At which share of Nb replaced by Fe does the mean nearest-neighbour distance of Nb (bcc) come to 2.6181 Å, within 0.0200 Å? Runs with PBE in VASP 6.6.1 were made to find out. Only the settings 0, 25, 50, 75 and 100 % were available for the runs.

The run at 0 % came first and gave 2.8646 Å. After the first run at an extreme setting gave a value that was too high, the search was limited to settings on one side. The result for 50 % was 2.6554 Å. The step had helped but fell short, and a run further on at 100 % gave 2.4502 Å. Since the target fell between the runs at 50 % and 100 %, 75 % was tried next and gave 2.5521 Å. The search ended without a match. The settings 50 % and 75 % are neighbours, and their results bracketed 2.6181 Å, yet both fell outside the tolerance. The nearest was 50 %, at 2.6554 Å. Linear interpolation between them placed the target at about 59 %.